Target: a mean nearest-neighbour distance of 2.497 Å for GaInAs2 (R3m), within 0.001 Å. The setting varied is biaxial strain in the (0001) plane, and each run is carried out with PBEsol in GPAW. No intermediate settings are available, as runs are limited to -1.5, -1, -0.5 and 0 %.

The search begins with a run at 0 %. The result is 2.506 Å. At this point the result is too high. It is known that stretching a crystal usually moves its atoms apart, so the search moves to -0.5 %, obtaining 2.502 Å. A straight line through the last two runs reaches the target at about -1.12 %. The nearest available setting is -1 %, which gives 2.497 Å. This meets the target of 2.497 Å within the tolerance, which concludes the search.